We wish to know the pressure at which the density of TiCu (WC type) comes to 6.68 g/cm³, give or take 0.01 g/cm³. Calculations with r2SCAN, carried out in VASP 6.6.1, will settle the question. The calculations can be carried out only at the following settings: 0, 1.5, 3 and 4.5 GPa.

The first run, at 0 GPa, gives 6.52 g/cm³. It is known that pressure raises the density. With the present result too low, that points us towards 1.5 GPa, and the calculation there gives 6.60 g/cm³. The straight line through the last pair of points crosses the target at about 3.0 GPa, so the next run is at 3 GPa, the nearest setting. It yields 6.68 g/cm³. This meets the target of 6.68 g/cm³ within the tolerance, and the search ends after three runs.